For CaGaGeH (P3m1), the question is at which thickness of a film with (11-20) faces the ionisation energy reaches 4.167 eV, within 0.005 eV. Calculations with LDA in SIESTA answer it one run at a time. Before these calculations, each structure was relaxed with another method, PBE. Only the following settings can be computed: 4.2, 6.2, 8.3 and 10.4 Å.

The first run, at 4.2 Å, gives 4.151 eV. The first run already used a setting at one end of the available range, and its result came out too low. That leaves only settings on one side to try, so the next run uses 6.2 Å. It gives 4.168 eV. With this, the target of 4.167 eV is met within the tolerance, and no further runs are needed.